We're looking among 10 crystals of four elements for one with an elastic constant C44 of 21.7 GPa, to within 1.0 GPa. We work through them one by one, using MACE-MPA-0+D3(BJ) in MACE.

Here is the volume per atom of each candidate, from earlier calculations:

```
candidate,structure,volume per atom (Å³)
Mg2Cd4SeS5,P3m1,24.846
Zn2Be3Cd2Se7,R3m,21.680
YInCO,P6_3mc,16.099
CsCdP3O6,R3,17.578
LaLuSc2O6,R3,12.999
GaIn3Se2S2,P3m1,27.198
In5SbAs2P2,I-4m2,28.638
ScGaIn2As4,P3m1,27.256
MgCd4Te2Se3,R3m,30.826
Ga2In2Te3S,R3m,29.405
```

In crystals of four elements, the trend from earlier results is that the elastic constant C44 is mostly lower where the volume per atom is larger. We'll let that guide the choice.

We start with Ga2In2Te3S, and its elastic constant C44 comes out at 12.8 GPa.

Too low. Next is GaIn3Se2S2, whose volume per atom is smaller at 27.198 Å³, and it gives 11.6 GPa.

So GaIn3Se2S2 took us further from the target, even though volume per atom said otherwise. Volume per atom is only a rough guide, and the search continues. Since the result is below the target, we pick Mg2Cd4SeS5 with its smaller volume per atom of 24.846 Å³. That gives 10.7 GPa.

So Mg2Cd4SeS5 took us further from the target, even though volume per atom said otherwise. Volume per atom is only a rough guide, and the search continues. Since the result is below the target, we pick Zn2Be3Cd2Se7 with its smaller volume per atom of 21.680 Å³. That gives 19.9 GPa.

Too low. Next is CsCdP3O6, whose volume per atom is smaller at 17.578 Å³, and it gives 21.0 GPa.

This crystal fits, and the search ends after five runs.